**Finding the biaxial strain in the (11-20) plane that gives Si2Ge3Sn3 (P3m1) a chosen in-plane stress**

For Si2Ge3Sn3 (P3m1), I searched for the biaxial strain in the (11-20) plane that gives an in-plane stress of -0.95 GPa within 0.10 GPa, using calculations with GFN1-xTB in tblite 0.8.0. Only -1, -0.5, +0.5 and +1 % could be used as settings in my runs.

My first run, at +1 %, gave 1.06 GPa.

Because more stretching needs more tensile stress, and my value was too high, I tried -0.5 % next and obtained -0.51 GPa.

A straight line through the last two runs reaches the target at about -0.92 %. The nearest setting I could use was -1 %, and it gave -1.00 GPa.

Since this lies within the tolerance, I took it as the final result and stopped.